The question here is which pressure brings the lattice parameter c of La2HfPbO6 (R-3) to 15.012 Å within 0.040 Å, and we address it with MACE-MPA-0 in MACE. Because the runs could be performed only at 0, 2, 4 and 8 GPa, the search for the wanted value is restricted to these settings.

The first run, at 8 GPa, gives 14.143 Å. The value so far was too low. Because pressure usually shortens the lattice parameters, the next run used 4 GPa, which gave 14.574 Å. Following a linear estimate of about -0.1 GPa from the last two runs, we take the closest available setting, 0 GPa, which gives 14.994 Å. The result falls within the tolerance, which ends the search after three runs.